Finding the biaxial strain in the (001) plane for a target volume per atom in HfSiS (P4/nmm)

At which biaxial strain in the (001) plane does the volume per atom of HfSiS (P4/nmm) come to 15.984 Å³, within 0.030 Å³? This is answered with calculations in Quantum ESPRESSO, using PBEsol. The only settings that can be computed are -1, 0, +1 and +2 %.

The first run is at 0 %. It gives 16.177 Å³. The last value was too high. It is known that stretching a crystal usually gives it more volume. We therefore try -1 %. With this setting the result is 15.972 Å³. That meets the target of 15.984 Å³. No further runs are needed.